The aim is to find the strain along [110] under uniaxial stress at which In2SbAs (P-4m2) has a uniaxial stress of -0.403 GPa, to within 0.040 GPa. Each trial setting is calculated with r2SCAN using VASP 6.6.1. Runs are available at -1, -0.5, +0.5 and +1 % and at no other settings.

Starting at -0.5 %, we get a result of -0.176 GPa. The value obtained so far is too high. Since more stretching needs more tensile stress, the next run uses -1 %, which gives -0.376 GPa. With this result inside the tolerance, we stop after two runs.